### Looking through crystals that contain oxygen for a target minimum direct gap

This search goes through 11 crystals that contain oxygen, calculating one minimum direct gap at a time with revPBE+D3(BJ) in CP2K, until one comes within 0.2 eV of 6.2 eV. The structures used here come from an earlier relaxation with PBEsol, not with the method of the present calculations. Before the search begins, the mean atomic mass is known for every candidate. The table lists these values.

| candidate | mean atomic mass (u) |
|---|---|
| Ga2O3 (C2/m) | 37.5 |
| Si2GeO6 (C2) | 25.0 |
| SiO2 (P3_221) | 20.0 |
| La2AlGaO6 (I4/m) | 47.1 |
| Cu2Ag2TeO6 (C2/m) | 51.5 |
| K2HgO2 (I4/mmm) | 62.2 |
| GaAgO2 (P6_3/mmc) | 52.4 |
| Ge3SnO8 (Cmmm) | 38.7 |
| RbNaCO3 (P3m1) | 28.1 |
| GeSnO4 (Pmn2_1) | 42.6 |
| AlGa3O6 (Cm) | 33.2 |

For crystals that contain oxygen, a higher mean atomic mass has mostly gone together with a smaller minimum direct gap in earlier results, and this helps us decide which candidate to try. First, we calculate K2HgO2. The result is 2.4 eV. Since the result is below the target, we look for a lower mean atomic mass. AlGa3O6, at 33.2 u, gives 2.8 eV. Too low. The next choice is SiO2, with a lower mean atomic mass of 20.0 u, and it yields 6.3 eV. This result meets the tolerance, so this crystal is the one we wanted.